At which biaxial strain in the (0001) plane does the volume per atom of Hf2CN (R-3m) reach 11.91 Å³, within 0.03 Å³? Calculations with PET-MAD-S 1.6 in UPET can answer this. Runs were possible at a fixed set of settings only. These were -3, -2, -1 and 0 %.

The search begins at 0 %, with a result of 12.09 Å³. The search tries −2 % next and gets 11.76 Å³. The reason for this choice is simple. The value was too high, and stretching a crystal usually gives it more volume. A linear estimate puts the target at roughly −1.1 %. We try −1 %, the nearest setting, and get 11.93 Å³. That meets the target of 11.91 Å³, so the search is over.